**Identifying a crystal with a given density of states near the Fermi level among crystals that contain ruthenium**

Among 11 crystals that contain ruthenium, the crystal with a density of states near the Fermi level of 0.224 states/eV per atom, within 0.030 states/eV per atom, was searched for by calculating candidates individually with WC in FLEUR MaX-R8.1. Prior to these calculations, all structures were relaxed with PBEsol. For each candidate the mean atomic mass is already available, and the values are listed below.

| candidate | structure | mean atomic mass (u) |
|---|---|---|
| TiIrRu2 | P4/mmm | 110.6 |
| TaNbCo2Ru2 | Imm2 | 99.0 |
| KLaRu2O6 | P4/mmm | 47.6 |
| NbRuN2 | Pmm2 | 55.5 |
| CoCuRu2 | Pmm2 | 81.2 |
| AlRu | CsCl type | 64.0 |
| GaRu | CsCl type | 85.4 |
| Co5Ru | Amm2 | 66.0 |
| RuB2 | Pmmn | 40.9 |
| CoNiRu | I4mm | 72.9 |
| TaCoRu2 | P4/mmm | 110.5 |

Among crystals that contain ruthenium, earlier results show that a higher mean atomic mass generally goes with a higher density of states near the Fermi level. This trend guided the choice of candidates.

1. We began with GaRu, for which the density of states near the Fermi level was calculated to be 0.893 states/eV per atom.
2. With the result above the target, the search moved to RuB2, whose mean atomic mass is lower at 40.9 u, and obtained 0.211 states/eV per atom.

This crystal thus satisfies the target of 0.224 states/eV per atom and concludes the search.